# Tuning the density of K3Cd2Cl7 (I4/mmm) by biaxial strain in the (100) plane

Using MACE with MACE-MPA-0, the search determines the biaxial strain in the (100) plane at which the density of K3Cd2Cl7 (I4/mmm) equals 2.738 g/cm³, within a tolerance of 0.004 g/cm³. Calculations are limited to a fixed set of settings, namely -2.25, -1.5, -0.75 and 0 %.

At 0 %, the starting point, the result is 2.680 g/cm³.

The latest result is too low. The next setting is taken from the side indicated by the fact that stretching a crystal usually lowers its density, so the search proceeds to -0.75 %, where the value is 2.707 g/cm³.

From the last two points, a linear estimate places the target at roughly -1.61 %. The run at -1.5 %, the closest setting on offer, returns 2.735 g/cm³.

Since the result falls inside the tolerance, the search is complete after three runs.